Which of 9 crystals of the CsCl type has a lattice parameter a of 3.24 Å, within 0.04 Å? The lattice parameter a is calculated for one candidate at a time with PBE+D3(BJ) in the unnamed plane-wave code.

The known mean atomic masses of the candidates are as follows.

| candidate | mean atomic mass (u) |
|---|---|
| PdIn | 110.62 |
| NaH | 12.00 |
| CoAl | 42.96 |
| LiCl | 21.20 |
| PbTe | 167.40 |
| YCu | 76.23 |
| RhAl | 64.95 |
| TlI | 165.64 |
| IrAl | 109.60 |

The choice is guided by earlier results for crystals of the CsCl type, in which a higher mean atomic mass is mostly accompanied by a larger lattice parameter a.

The search begins with IrAl, which gives 2.99 Å. With the result below the target, TlI follows, having a mean atomic mass of 165.64 u, which is higher. Its result is 4.19 Å. From the last two results, a linear estimate suggests a mean atomic mass of about 121.27 u. The remaining candidate nearest to this is PdIn (110.62 u), giving 3.26 Å. That result is within the tolerance, and this crystal is therefore the one sought.